The goal is a crystal with an ionisation energy of 4.89 eV. A deviation of up to 0.09 eV is accepted. There are 11 films with (100) faces to choose from. We calculate them one by one with PBEsol in SIESTA 5.4.2. Before these calculations, the structures were relaxed with a different method, PBE. The following table lists the band gap of the candidates. All values come from earlier calculations.

| candidate | crystal structure | film | band gap (eV) |
|---|---|---|---|
| LiAgF2(100) | Pmn2_1 | 6.3 Å | 1.77 |
| Sr2HfSnO6(100) | I4/m | 5.8 Å | 2.89 |
| SrSnO3(100) | Pnma | 5.8 Å | 1.70 |
| Si3Ge(100) | C2 | 10.1 Å, H-capped | 0.33 |
| Sr4Bi2O(100) | I4/mmm | 5.1 Å | 1.05 |
| Al2GaIn2Sb5(100) | Imm2 | 6.8 Å | 0.27 |
| KLi2PS4(100) | I-42m | 13.0 Å | 2.46 |
| Al2Ga3SbN6(100) | – | 10 Å, Sb at the surface | 2.20 |
| LaSbTe(100) | P4/nmm | 8.8 Å | 0.18 |
| Al2O3(100) | C2/m | 11.6 Å | 4.21 |
| SrHfO3(100) | I4/mcm | 5.8 Å | 3.82 |

The choice follows a trend seen in earlier results for films with (100) faces. Those with a larger band gap mostly have a higher ionisation energy.

Al2Ga3SbN6(100) is calculated first. It gives 5.11 eV. Too high. The next candidate should have a smaller band gap. SrSnO3(100), at 1.70 eV, gives 4.88 eV. This is the crystal that was looked for. The search took two runs.